We look for a crystal among 13 crystals that contain magnesium whose band gap is 4.631 eV, to within 0.100 eV. Each candidate is calculated in turn, using G0W0@PBE in VASP. Structural relaxation was done separately, using PBEsol. The known mean atomic mass of each candidate is given in the following table.

| candidate | mean atomic mass (u) |
|---|---|
| MgZnO2 (Pmmn) | 30.4 |
| MgSe (wurtzite) | 51.6 |
| Mg2TeS (P3m1) | 52.1 |
| Mg3ZnO4 (P4/mmm) | 25.3 |
| MgO (Pm-3n) | 20.2 |
| BaMgHfTiO6 (F-43m) | 48.4 |
| MgPbSeS (P-6m2) | 85.6 |
| Mg3PCl3 (Pm-3m) | 30.0 |
| MgZnCd2S4 (P3m1) | 55.3 |
| Mg2ZnO3 (I4/mmm) | 27.0 |
| CaMg2BiP (P3m1) | 65.7 |
| MgCdGeSnO6 (R3) | 42.4 |
| MgAgHBr2 (Pmmm) | 58.6 |

Earlier results indicate a rule for crystals that contain magnesium. Those with a higher mean atomic mass mostly show a smaller band gap. The search relies on this rule.

The search begins with BaMgHfTiO6, which gives a band gap of 2.283 eV. The result falls short of the target. So we choose MgO, whose mean atomic mass is lower at 20.2 u. Its result is 5.424 eV. The target is estimated at a mean atomic mass of about 27.3 u by a straight line through the last two points, and Mg2ZnO3, with 27.0 u, is the closest remaining choice. It gives 4.351 eV. From a linear estimate through the last two points, the target lies at a mean atomic mass of about 25.2 u. Mg3ZnO4, at 25.3 u, comes closest and returns 4.631 eV. This crystal fulfils the target of 4.631 eV. The search is complete.